## Finding the pressure that gives LiC (Immm) a chosen lattice parameter b

This example asks at which pressure the lattice parameter b of LiC (Immm) equals 4.76 Å, to within 0.01 Å. We answer it by calculations in UPET 0.3.1 with PET-OMat-S+D3(BJ). Calculations are available only at the following settings: 0, 2, 4 and 8 GPa.

The search begins at 0 GPa, where the result is 4.79 Å. The value so far is too high. Since pressure usually shortens the lattice parameters, the next setting should lie on the side this indicates, so we try 4 GPa. It gives 4.72 Å. Taking the last two runs and joining them with a straight line, we expect the target at roughly 1.7 GPa. The closest available setting, 2 GPa, gives 4.75 Å. So the answer is 2 GPa, where the value is 4.75 Å. The search needed three runs.

The table below lists all of these runs in the order in which they were made.

```
pressure (GPa)  b (Å)
0                4.79
4                4.72
2                4.75
```